This exercise looks for a longitudinal speed of sound of 5.850 km/s, within 0.100 km/s, among 16 crystals that contain zinc. Candidates are run one after the other with MACE-MPA-0 in MACE 0.3.16.

The table below lists the volume per atom of each candidate from earlier calculations.

| candidate | volume per atom (Å³) |
|---|---|
| ZnO (zinc blende) | 12.43 |
| MgZn7S8 (P3m1) | 20.62 |
| Zn2GaAgS4 (Aem2) | 21.25 |
| ZnAl5O8 (F-43m) | 9.51 |
| ZnCu2GeTe4 (Aem2) | 28.39 |
| Zn2CdHgS4 (P-42m) | 23.22 |
| Ba2ZnHgO4 (P4/mmm) | 19.40 |
| ZnNiSe2 (R-3m) | 17.57 |
| Zn3Au (Cu3Au type) | 15.36 |
| Zn3Te2Se (Imm2) | 27.65 |
| Mg2Zn5CdO8 (P1) | 12.84 |
| Zn4BeSe5 (I-4) | 22.37 |
| Mg2Zn5CdO8 (Cm) | 12.85 |
| MgZnCdTeSe2 (Cmc2_1) | 29.00 |
| MgZnSe2 (Pmc2_1) | 25.51 |
| Mg2ZnCdS2O2 (Pm) | 17.73 |

Among crystals that contain zinc, a larger volume per atom has mostly gone with a lower longitudinal speed of sound in earlier results. The search uses this to choose candidates.

The search begins with Zn3Au, which gives 3.340 km/s. We need a higher value and therefore a smaller volume per atom. The next candidate, ZnAl5O8 (9.51 Å³), yields 9.094 km/s. The last two results, joined by a straight line, point to a volume per atom near 12.81 Å³. Running Mg2Zn5CdO8 (P1), whose volume per atom of 12.84 Å³ is the nearest among those left, gives 5.728 km/s. The value is too low. ZnO, with a smaller volume per atom of 12.43 Å³, comes next and gives 5.827 km/s. This is the crystal the search was looking for.